Locating the biaxial strain in the (0001) plane that yields a desired electronic permittivity for AlN (wurtzite)

For AlN (wurtzite), we vary the biaxial strain in the (0001) plane until the electronic permittivity matches 4.538 to within 0.005, calculated with PBE in Quantum ESPRESSO. Calculations are available only at -2, -1, 0, +1 and +2 %.

The search begins at 0 %, with a result of 4.562. The value is too high. To learn which way to move, a second run at +2 % is made, giving 4.623.

A straight line through the last two runs reaches the target at about -0.8 %. The nearest available setting, -1 %, gives 4.539. The result is close enough to the target of 4.538, so no further runs are needed.